## Selection of a crystal with a target change in volume per atom from point defects in crystals that contain aluminium

The question addressed here is which of 14 point defects in crystals that contain aluminium has a change in volume per atom of 0.710 %, within 0.100 %. The change in volume per atom is calculated with GFN1-xTB in tblite, one candidate at a time. The following table lists the distance to the site's neighbours of the candidates, taken from earlier calculations.

```
candidate      crystal structure                                                              defect  mean distance to neighbours (Å)
Al3Ga3SbAs3P2               P31m                                          Si-doped, cell of 36 atoms                             2.38
AlIn5P6                    P-4m2                                           O-doped, cell of 24 atoms                             2.37
AlInP2                      P3m1                                          Hg-doped, cell of 36 atoms                             2.63
Al6SbAsP4                     Cm                                           S-doped, cell of 36 atoms                             2.42
Al4AsP3                    I-42m  C-doped, −0.5% biaxial strain in the (001) plane, cell of 32 atoms                             2.11
Al3Ga4As7                     C2                                          Zn-doped, cell of 28 atoms                             2.55
Al6SbAs2P3                  P3m1                                                              25% Si                             2.48
AlGaInP3                  C222_1                                          Sn-doped, cell of 24 atoms                             2.60
GaAlAs2                   Pmn2_1                                          Sn-doped, cell of 32 atoms                             2.69
AlGa3AsP3                   Amm2                                          In-doped, cell of 32 atoms                             2.63
Al7As5P2                     R3m                                                            4.76% Ge                             2.53
Al3Ga2As5                    R3m                                          In-doped, cell of 30 atoms                             2.65
Al5InAs4P2                  Pmm2                                           O-doped, cell of 24 atoms                             2.06
Al3GaAsP3                   Pmm2                                          Hg-doped, cell of 32 atoms                             2.64
```

For point defects in crystals that contain aluminium, earlier results indicate that the change in volume per atom is mostly larger where the distance to the site's neighbours is larger. The choice of the next candidate follows this.

For Sn-doped GaAlAs2, the first candidate, the calculated change in volume per atom is 1.333 %. The result lies above the target. Moving to a smaller distance to the site's neighbours, the next candidate is Sn-doped AlGaInP3, at 2.60 Å, and it gives 0.573 %. As the value falls short of the target, the next candidate is chosen with a larger distance to the site's neighbours. This is Hg-doped AlInP2 (2.63 Å), which yields 0.711 %. This crystal is the one looked for, and no further candidates need to be examined.